Target: density of 21.779 g/cm³ for Os (hcp), within 0.030 g/cm³. Setting to vary: biaxial strain in the (0001) plane. Calculations with PET-OMat-S in UPET. Settings are limited to 0, +0.75, +1.5 and +2.25 %. Other values cannot be run.

At 0 % the value is 21.998 g/cm³. The result is too high. From physics, stretching a crystal usually lowers its density. So the search goes to +1.5 %. It gives 21.524 g/cm³. A line through the last two points hits the target near +0.69 %. Closest option is +0.75 %. Got 21.758 g/cm³. This meets the target of 21.779 g/cm³. Done after three runs.